### Which strain along [100] under uniaxial stress gives CdSnS2 (P4/mmm) the wanted mean nearest-neighbour distance

Finding the strain along [100] under uniaxial stress at which the mean nearest-neighbour distance of CdSnS2 (P4/mmm) is 2.8119 Å, within 0.0004 Å, took several PBEsol calculations in CP2K, which I describe below. I should add that I can only run the calculations at 0, +1, +2 and +3 % and at nothing in between.

The first setting was +2 %, with a result of 2.8067 Å.

This was below the target, but with only one run I could not tell which direction to take, so I tried 0 % next and got 2.8119 Å. Since this lies within the tolerance, the search was complete after two runs.